### Maximum zone-centre phonon frequency without LO shift of MoB2 (P6/mmm) as a function of biaxial strain in the (0001) plane

Target: maximum zone-centre phonon frequency without LO shift of MoB2 (P6/mmm) equal to 971.0 cm⁻¹ (tolerance 5.0 cm⁻¹). Varied: biaxial strain in the (0001) plane. Method: PBEsol, GPAW. Runs exist for -3, -2, -1 and 0 % only. Other settings are not covered.

Starting value: 869.5 cm⁻¹ at 0 %. −1 % is run second. The first run used an extreme setting and gave too low a value, which leaves only settings on one side. The value for −1 % is 909.0 cm⁻¹. From the last two points, a straight line predicts the target at about −2.6 %. Running at −3 %, the nearest available value, gives 973.6 cm⁻¹. With 973.6 cm⁻¹ at −3 %, the target of 971.0 cm⁻¹ is met after three runs.